**Tuning the lattice parameter a of TaSi (P6_3/mmc) by pressure**

We searched for the pressure that brought the lattice parameter a of TaSi (P6_3/mmc) to 4.277 Å, to within 0.002 Å, using LDA calculations in GPAW 26.7.0. Only a fixed set of settings was available for the simulations: 0, 1.5, 3 and 4.5 GPa.

The initial run was made at 0 GPa and gave 4.327 Å.

The value so far was too high. Since pressure usually shortens the lattice parameters, the next run used 3 GPa, which gave 4.293 Å.

A linear estimate from the last two runs put the target near 4.4 GPa, so the run was made at 4.5 GPa, the closest setting available. It gave 4.277 Å.

The value was within the tolerance of the target, which ended the search after three runs.

The table that follows records all the runs in the order they took place.

```
pressure (GPa)  a (Å)
0               4.327
3               4.293
4.5             4.277
```